Band gap target across films that contain yttrium

Search across 11 films that contain yttrium. Target band gap: 0.737 eV ± 0.070 eV. Each candidate is run with r2SCAN in VASP.

For each candidate, mean nearest-neighbour distance is already known from earlier calculations:

```
candidate        crystal structure    film  mean nearest-neighbour distance (Å)
YSc4N5(100)                   I4/m   7.2 Å                               2.1102
YPtBi(110)            half-Heusler   9.5 Å                               2.8028
YSb(001)                 rock salt   9.2 Å                               3.0538
YSc2AlInN5(010)               Imm2   6.9 Å                               2.1896
YN(001)                  rock salt   7.4 Å                               2.3714
YSc2InN4(100)               I4/mmm  11.6 Å                               2.2606
Ba2YTaO6(110)                Fm-3m   8.9 Å                               2.1489
YSn3(111)               Cu3Au type   8.0 Å                               3.1732
YGa3(111)               Cu3Au type  12.2 Å                               2.8930
YScInN3(010)                  Imm2   4.7 Å                               2.2530
YB2(11-20)                  P6/mmm  11.5 Å                               2.0729
```

Guide for the selection: in earlier results for films that contain yttrium, mean nearest-neighbour distances and band gaps mostly move in opposite directions.

The first crystal calculated is YSc2AlInN5(010), with a band gap of 1.329 eV.

The result is above target, so YN(001), with a larger mean nearest-neighbour distance of 2.3714 Å, is next. It gives 0.766 eV.

Target met. This crystal ends the search after two runs.